A target longitudinal speed of sound among crystals that contain oxygen

This section searches 11 crystals that contain oxygen for one with a longitudinal speed of sound of 6.058 km/s, to within 0.090 km/s. Candidates are calculated one at a time with vdW-DF-C09 in SIESTA 5.4.2. The mean atomic mass of every candidate is already known and is listed in the following table.

| candidate | mean atomic mass (u) |
|---|---|
| ZnO (rock salt) | 41 |
| BaTaO3 (cubic perovskite) | 73 |
| Li2VSbO6 (R-3) | 28 |
| ScAlBi2O6 (R3) | 59 |
| WO3 (P6/mmm) | 58 |
| WO3 (ReO3 type) | 58 |
| Sr2PbO4 (I4/mmm) | 64 |
| W2S5O (I4/mmm) | 68 |
| TiO2 (Pa-3) | 27 |
| Sr2SiO4 (I4/mmm) | 38 |
| PbTiO3 (cubic perovskite) | 61 |

Earlier results for crystals that contain oxygen indicate that a higher mean atomic mass mostly goes together with a lower longitudinal speed of sound. The choice of candidates was based on this.

As a starting point, Li2VSbO6 is calculated, giving a longitudinal speed of sound of 7.722 km/s. The value exceeds the target, and the search therefore moves to a higher mean atomic mass. For WO3 (P6/mmm), with a mean atomic mass of 58 u, the result is 7.296 km/s. With the result too high, BaTaO3 is chosen next for its higher mean atomic mass of 73 u. It gives 6.061 km/s. Since this lies within the tolerance, the crystal in question is the one sought, and the search stops after three runs.